Search over biaxial strain in the (0001) plane for a target mean nearest-neighbour distance of MgZnO2 (P3m1)

At which biaxial strain in the (0001) plane does the mean nearest-neighbour distance of MgZnO2 (P3m1) come to 1.9997 Å, within 0.0006 Å? Runs with PBE in VASP were made to find out. Runs were possible only at the following settings: 0, +0.5, +1 and +1.5 %.

The first run, at +1.5 %, gave 2.0070 Å. So far the value had been too high. It is known that stretching a crystal usually moves its atoms apart. On that basis +1 % was chosen next, and it gave 2.0034 Å. From the last two runs, a linear estimate pointed to about +0.49 %. At +0.5 %, the nearest setting available, the result was 1.9997 Å. The result fell within the tolerance, and no further runs were needed.

The following table lists the runs in the order they were made.

```
strain (%)  mean nearest-neighbour distance (Å)
1.5                                      2.0070
1                                        2.0034
0.5                                      1.9997
```